**Ionisation energy among films that contain arsenic**

The task is to find a crystal with an ionisation energy of 4.910 eV, within 0.030 eV, among 12 films that contain arsenic. The ionisation energy of each candidate is computed separately with r2SCAN in VASP. Earlier calculations give the following values of mean nearest-neighbour distance for the candidates.

```
candidate           crystal structure    film  mean nearest-neighbour distance (Å)
SrAl2GaAs(11-20)                 P3m1   4.2 Å                                2.622
InAs(11-20)                  wurtzite  10.7 Å                                2.626
Al2GaAsP2(11-20)                 P3m1   7.8 Å                                2.347
Al4GaAs5(010)                      Cm   8.0 Å                                2.430
AlIn2As2P(010)                   Imm2  18.7 Å                                2.488
Al3Ga3Sb2As3P(010)                 Cm  12.3 Å                                2.445
In2AsP(001)                     P2_13  11.1 Å                                2.539
Al2GaSb2As(100)                  Imm2   4.3 Å                                2.479
GaIn3Sb2As2(010)                   Cm  11.0 Å                                2.596
AlGa4As5(11-20)                   R3m   6.0 Å                                2.439
AlGa2As3(110)                  Cmc2_1  11.8 Å                                2.422
Al2GaAs3(010)                    Imm2   6.1 Å                                2.439
```

In earlier results for films that contain arsenic, crystals with a larger mean nearest-neighbour distance mostly have a lower ionisation energy. This rule, which applies to films that contain arsenic, directs the search.

1. The first run concerns In2AsP(001) and gives 5.159 eV.
2. The result exceeds the target. We therefore choose GaIn3Sb2As2(010), whose mean nearest-neighbour distance is larger (2.596 Å), and obtain 4.901 eV.

This is the required crystal. The search took two runs.